For SiPbC2 (P3m1), the share of Si replaced by Ge that gives a lattice parameter c of 5.843 Å within 0.006 Å is determined with PBE, using CP2K 2026.2. Only the settings 0, 33.3, 66.7 and 100 % are available for runs.

The first run, at 66.7 %, gives 5.799 Å.

The value lies below the target. To establish the direction, a further run is made at 0 %, which gives 5.726 Å.

The search is reversed after a step in the wrong direction, and 100 % is calculated next, giving 5.842 Å.

The tolerance is met, and the search is concluded after three runs.

All runs described above are listed below in the order in which they were made.

```
share replaced (%)  c (Å)
66.7                5.799
0                   5.726
100                 5.842
```